Band gap as the selection criterion among crystals that contain sulfur

Which of 9 crystals that contain sulfur has a band gap of 4.872 eV, within 0.100 eV? To answer this, DD-r2SCANH calculations in the unnamed code were run for one candidate at a time. All structures were taken from prior relaxations with HSE06. For all candidates, the mean atomic mass was known beforehand:

<table>
<tr><th>candidate</th><th>structure</th><th>mean atomic mass (u)</th></tr>
<tr><td>AgGaS2</td><td>P3m1</td><td>60.43</td></tr>
<tr><td>MgS</td><td>zinc blende</td><td>28.18</td></tr>
<tr><td>Zn2HgS3</td><td>P1</td><td>71.25</td></tr>
<tr><td>InCu2BS4</td><td>I-4</td><td>47.62</td></tr>
<tr><td>CdS</td><td>zinc blende</td><td>72.23</td></tr>
<tr><td>AlAgS2</td><td>P3m1</td><td>49.74</td></tr>
<tr><td>WMoS6</td><td>P4/n</td><td>59.02</td></tr>
<tr><td>Mg2CdS3</td><td>Cc</td><td>42.87</td></tr>
<tr><td>Al2GaAg3S6</td><td>P31m</td><td>53.30</td></tr>
</table>

Earlier data on crystals that contain sulfur linked a higher mean atomic mass with a smaller band gap in most cases. This relation, limited to crystals that contain sulfur, directed the search.

The first candidate was Zn2HgS3, with a calculated band gap of 1.869 eV.

The result lay below the target. The next candidate, InCu2BS4, had a lower mean atomic mass (47.62 u) and gave 2.510 eV.

Below target, so the search moved to a lower mean atomic mass: MgS (28.18 u) gave 5.691 eV.

Above target, so the search moved to a higher mean atomic mass: Mg2CdS3 (42.87 u) gave 4.504 eV.

The search ended without a match. Based on the results so far and the rule that guided the search, the wanted crystal was expected to have a mean atomic mass between 28.18 u and 42.87 u, but no untried candidate fell in that range. The closest result was that of Mg2CdS3, at 4.504 eV.